# Screening crystals of two elements by elastic constant C33

Task: among 12 crystals of two elements, find one with an elastic constant C33 of 202.0 GPa, within 20.0 GPa. Each candidate is calculated separately with rev-vdW-DF2 in CP2K 2026.2.

The table below lists the mean nearest-neighbour distance of every candidate, taken from earlier calculations.

```
candidate,structure,mean nearest-neighbour distance (Å)
WTe2,P6_3/mmc,2.76
WO2,P6_3/mmc,2.04
GeS,R3m,2.57
CdI2,R-3m,3.04
ScB2,P6/mmm,2.05
MoB2,P6/mmm,1.97
AlP,wurtzite,2.38
LiCl,I4/mmm,2.48
WO2,rutile,1.97
HfO2,CdI2 type,2.09
TaB2,P6/mmm,2.00
BP,wurtzite,1.96
```

For crystals of two elements, the mean nearest-neighbour distance and the elastic constant C33 mostly move in opposite directions in earlier results, with a larger mean nearest-neighbour distance going with a lower elastic constant C33. The choice below follows this.

Starting with LiCl, the result is 11.9 GPa. That is too low, so the next candidate should have a smaller mean nearest-neighbour distance: HfO2, with 2.09 Å. It gives 45.5 GPa. Since the result is too low, we pick a crystal with a smaller mean nearest-neighbour distance, namely BP (1.96 Å), and get 451.2 GPa. The last two results, joined by a straight line, point to a mean nearest-neighbour distance of about 2.04 Å. Of those left, WO2 (P6_3/mmc) with 2.04 Å is nearest. It yields 94.2 GPa. Next, a linear estimate from the last two results gives a mean nearest-neighbour distance of about 2.02 Å, so TaB2 (2.00 Å) is calculated. It gives 446.0 GPa. The search ends here with no crystal found. The results and the guiding rule indicate that reaching the target of 202.0 GPa would need a mean nearest-neighbour distance between 2.00 Å and 2.04 Å. None of the remaining candidates has a mean nearest-neighbour distance in that interval. Closest was WO2 (P6_3/mmc), at 94.2 GPa.